The search covers 13 crystals of space group C2/m that contain sulfur. The goal is a formation energy of -0.63 eV/atom within 0.05 eV/atom, calculated for each candidate in turn with PBEsol in VASP. The mean atomic mass is known for all candidates and appears in the following table.

| candidate | mean atomic mass (u) |
|---|---|
| Li2FeS3 | 27.65 |
| VMoSn2S8 | 53.40 |
| Na3YIn2S6 | 48.32 |
| Cd3Pb9Te6Se4S2 | 139.48 |
| Cr3S4 | 40.60 |
| Li2YBiS4 | 55.00 |
| K2Ag4S3 | 67.32 |
| Sc2S3 | 37.22 |
| ZrPt2SnS8 | 71.38 |
| CaTi2S4 | 37.72 |
| TiSn3Te4S4 | 86.89 |
| Sn6Te3Se2S | 107.09 |
| GeSnSeS3 | 61.08 |

For crystals of space group C2/m that contain sulfur, previous calculations show that mean atomic mass and formation energy mostly rise together. A higher mean atomic mass thus points to a higher formation energy, and we choose accordingly.

You start with Cr3S4, which gives -0.69 eV/atom. That is too low, so the next candidate has a higher mean atomic mass: Na3YIn2S6, with 48.32 u. It gives -1.21 eV/atom. The rule of thumb fails for Na3YIn2S6, whose result lies further from the target. Other factors besides the mean atomic mass matter, and the search continues. Since the value falls short of the target, TiSn3Te4S4 comes next, with a higher mean atomic mass of 86.89 u. It gives -0.43 eV/atom. The last two points suggest, on a straight line, a mean atomic mass of roughly 77.00 u. Among the remaining crystals ZrPt2SnS8 is closest, at 71.38 u. Its result is -0.65 eV/atom. The value is close enough to -0.63 eV/atom, so this crystal is the answer.